For Co3Si (P6_3/mmc), the aim is to find the strain along [0001] under uniaxial stress at which the volume per atom becomes 10.18 Å³, within 0.01 Å³. This was done with r2SCAN, using VASP. I should say that runs are possible at 0, +1, +2 and +3 % and at nothing in between.

The first run, at +3 %, gave 10.30 Å³. The value so far is too high. Since stretching a crystal usually gives it more volume, the next setting belongs on the side that corrects this, so I tried +2 %, which gives 10.24 Å³. The linear estimate from the two latest runs is about +1.0 %. At +1 %, the nearest setting available, the result was 10.18 Å³. That meets the target within the tolerance, so there was no need to go further. In all, the search used three runs.